The aim here is to find the biaxial strain in the (001) plane at which CdZnS2 (Pm) has a density of 4.600 g/cm³ to within 0.009 g/cm³. We address this with PBEsol in VASP. Runs are available at -0.75, 0, +0.75 and +1.5 % and at no other settings.

A first run at -0.75 % returns 4.625 g/cm³.

The value so far is too high. Since stretching a crystal usually lowers its density, the next run moved to 0 %, which gave 4.582 g/cm³. No available setting meets the tolerance. The target of 4.600 g/cm³ lies between the results for the neighbouring settings -0.75 % and 0 %, but neither is close enough. The nearer of the two is 0 %, at 4.582 g/cm³, and a straight line between the two results reaches the target at about -0.31 %.